Finding the pressure that gives Ta2Nb2VN5 (Imm2) a chosen volume per atom

The goal is the pressure at which Ta2Nb2VN5 (Imm2) has a volume per atom of 9.971 Å³, to within 0.009 Å³. Each run uses PET-OMAD-S in UPET. Calculations can be done for 0, 2, 4 and 6 GPa and for no other setting.

Start at 0 GPa. This gives 10.157 Å³. The result is too high, and pressure lowers the volume per atom. So 2 GPa is the next setting. It yields 10.092 Å³.

A straight line through the last two runs reaches the target near 5.7 GPa. The nearest available setting is 6 GPa, which gives 9.970 Å³. Close enough to the target of 9.971 Å³. The search ends after three runs.